**Screening lithium vacancies for a target defect formation energy**

One candidate at a time, PBE calculations in the unnamed code give the defect formation energy of 9 lithium vacancies, until one reaches 2.7 eV within 0.2 eV. Earlier calculations give the outward shift of the neighbours of each candidate, listed below.

| candidate | crystal structure | defect | mean outward shift of neighbours (Å) |
|---|---|---|---|
| LiAgO | P-42m | Li vacancy, cell of 23 atoms | 0.736 |
| LiF | rock salt | Li vacancy, cell of 31 atoms | 0.099 |
| Li4Nb3Mn3Te2O16 | Cm | Li vacancy (site 1 of 4), cell of 27 atoms | 0.147 |
| NaLiAg2O2 | C2/c | Li vacancy, cell of 23 atoms | 0.304 |
| LiInSnO4 | Pmc2_1 | Li vacancy, cell of 27 atoms | 0.128 |
| Li7Pb2 | Cmmm | Li vacancy (site 1 of 6), cell of 35 atoms | -0.203 |
| Li2In2Ag | R3m | Li vacancy (8-fold site), cell of 34 atoms | -0.250 |
| LiBr | rock salt | Li vacancy, cell of 53 atoms | 0.082 |
| Li2MgMn3O8 | R-3m | Li vacancy, cell of 55 atoms | 0.032 |

The choice is guided by earlier results for lithium vacancies: where the outward shift of the neighbours is larger, the defect formation energy is mostly higher as well. We start with the Li vacancy in LiBr, which gives 0.8 eV. The result is too low. Next is the Li vacancy in NaLiAg2O2, whose outward shift of the neighbours is larger (0.304 Å), giving 3.6 eV. A linear estimate from the last two results gives an outward shift of the neighbours of about 0.233 Å. The closest remaining candidate, the Li vacancy in Li4Nb3Mn3Te2O16 at 0.147 Å, yields 2.0 eV. No untried candidate has an outward shift of the neighbours between 0.147 Å and 0.304 Å, the interval that the results and the search rule give for a target of 2.7 eV. The search therefore stops here. The nearest value was 2.0 eV, for the Li vacancy in Li4Nb3Mn3Te2O16.